**A survey of crystals of space group Immm in search of a wanted maximum zone-centre phonon frequency without LO shift**

The question here is which of 12 crystals of space group Immm has a maximum zone-centre phonon frequency without LO shift of 675.5 cm⁻¹, within 20.0 cm⁻¹. The maximum zone-centre phonon frequency without LO shift is calculated with PET-OMAD-S in UPET 0.3.1, one candidate at a time. The following table gives the known mean atomic mass for every candidate.

```
candidate,mean atomic mass (u)
InCd3,113
YSc4N5,34
Ba5Se4S,103
Ca2AgPd2,80
Ti2VC3,30
ScAl6Cu6,45
NbW2C3,83
La3Ge2N3O4,56
Ca2CdPd2,81
Zr2SiGe,71
Hf3C2N,96
Sn3TeSe2,107
```

Earlier results for crystals of space group Immm show that those with a higher mean atomic mass mostly have a lower maximum zone-centre phonon frequency without LO shift. This guides the choice of the next candidate.

The first candidate is Ca2CdPd2, and its maximum zone-centre phonon frequency without LO shift comes out as 206.7 cm⁻¹. Being below the target, this points to a lower mean atomic mass, so we try Ti2VC3 at 30 u. It yields 674.8 cm⁻¹. This crystal is the one we were looking for, found after two runs.